Which share of In replaced by Ga puts the lattice parameter a of Sc2AlIn3N6 (C2/m) at 5.475 Å, within 0.010 Å? Calculations with LDA in Quantum ESPRESSO settle it. Runs are only available at 0, 33.3, 66.7 and 100 %.

A first run at 66.7 % gives 5.335 Å. That falls short, and the direction isn't clear from one run. At 33.3 % I get 5.394 Å.

Correct direction, too small a step. Next run at 0 %: 5.479 Å. That meets the target of 5.475 Å within the tolerance, so no further runs are needed.